### Selecting a crystal by band gap among crystals that contain lanthanum

Question: which of the 9 crystals that contain lanthanum has a band gap of 0.6 eV, within 0.1 eV? The band gap is calculated with PBE in VASP, one candidate at a time.

Mean nearest-neighbour distance of the candidates, from earlier calculations:

| candidate | mean nearest-neighbour distance (Å) |
|---|---|
| La3ScO6 (P3m1) | 2.314 |
| La2MnAl8 (P4/mmm) | 2.857 |
| CsLaTaFeO6 (F-43m) | 2.190 |
| Ca3LaGe8 (P-4m2) | 2.706 |
| LaAlO3 (cubic perovskite) | 2.063 |
| La2VMoN4 (P-6m2) | 2.238 |
| LaTm (WC type) | 3.685 |
| La2TiRuO6 (R-3) | 2.072 |
| LaTaSi2O8 (I-4m2) | 1.755 |

In earlier results for crystals that contain lanthanum, the band gap is mostly smaller where the mean nearest-neighbour distance is larger. This is used to select among the candidates.

1. Starting with La2VMoN4, the band gap comes out as 0.0 eV.
2. Since the last result is too low, the next candidate has a smaller mean nearest-neighbour distance: LaAlO3, at 2.063 Å, giving 3.5 eV.
3. Linear estimate from the last two results: mean nearest-neighbour distance about 2.208 Å. Closest remaining candidate: CsLaTaFeO6, at 2.190 Å. Result: 0.2 eV.
4. A straight line through the last two results puts the target at a mean nearest-neighbour distance of about 2.175 Å. Nearest among those left: La2TiRuO6 (2.072 Å), which gives 0.9 eV.

Result: no crystal found. From the results so far and the rule that guided the search, the wanted crystal should have a mean nearest-neighbour distance between 2.072 Å and 2.190 Å. No untried candidate lies in this interval. Closest result: La2TiRuO6, with 0.9 eV.